## Which pressure gives Bi2SeO2 (I4/mmm) the wanted minimum direct gap

The question is at which pressure the minimum direct gap of Bi2SeO2 (I4/mmm) reaches 1.37 eV, within 0.01 eV. I answered it with LDA calculations in Quantum ESPRESSO. Before these calculations, the structures were relaxed with PBE, a different method. The available settings for runs are 0, 1.5, 3 and 4.5 GPa, and no others.

Starting at 0 GPa gives 1.21 eV.

With the first run at the limit of the range giving a value that was too low, every remaining setting lies on one side of it. Next in line was 3 GPa, which gave 1.37 eV. That is within the tolerance of the target, so the search ends here.